Among 12 crystals that contain antimony, one with a Debye temperature of 288.5 K, within 6.0 K, is sought. Calculations use MACE-MPA-0+D3(BJ) in MACE, one candidate per run.

For each candidate, mean nearest-neighbour distance is already available from earlier calculations:

```
candidate           mean nearest-neighbour distance (Å)
K5NaSb2O8 (P2)                                     2.21
K3Na3Sb2O8 (P2)                                    2.18
Al4InSb4P (I-4)                                    2.53
Al3Ga3SbAs5 (Cm)                                   2.46
Sr2InSbO6 (P4/mmm)                                 2.16
Al6Sb5P (Cm)                                       2.53
GeSb2O5 (Cmc2_1)                                   1.90
Ba2YbSbO6 (Fm-3m)                                  2.23
Ga3InSb4 (P-43m)                                   2.68
Cs2BiSbO4 (P1)                                     2.28
Al3In3Sb5As (Pmm2)                                 2.66
AlGa3SbAs3 (R3m)                                   2.48
```

Guide for crystals that contain antimony: a larger mean nearest-neighbour distance mostly means a lower Debye temperature, according to earlier results.

First run: Al3Ga3SbAs5, giving 308.2 K.

The result is above the target, so the next candidate has a larger mean nearest-neighbour distance: Al4InSb4P, at 2.53 Å. It gives 263.4 K.

By a linear estimate from the last two results, the target lies at a mean nearest-neighbour distance near 2.49 Å. AlGa3SbAs3, at 2.48 Å, is the closest remaining candidate and gives 284.3 K.

This crystal satisfies the requirement, so no further candidates are checked. Total: three runs.